### Adjusting the pressure to reach a wanted mean nearest-neighbour distance in Sb (Pm-3m)

The mean nearest-neighbour distance of Sb (Pm-3m) depends on the pressure. We look for the pressure at which it equals 3.027 Å, within 0.005 Å. All runs use PBE+D3(BJ) in Quantum ESPRESSO 7.5. The calculations are limited to the settings 0, 2, 4, 6 and 8 GPa.

Step 1: run at 8 GPa. The value is 2.958 Å. We have a value that is too low. It is known that pressure usually brings the atoms closer together. That points the search toward 4 GPa. With 4 GPa we obtain 3.002 Å. We draw a straight line through the last two results. It meets the target near 1.7 GPa. We run at 2 GPa, the closest setting, and get 3.030 Å. That is close enough to 3.027 Å. No further run is needed.

Here are all the runs in a single table. The rows follow the sequence of the work.

```
pressure (GPa),mean nearest-neighbour distance (Å)
8,2.958
4,3.002
2,3.030
```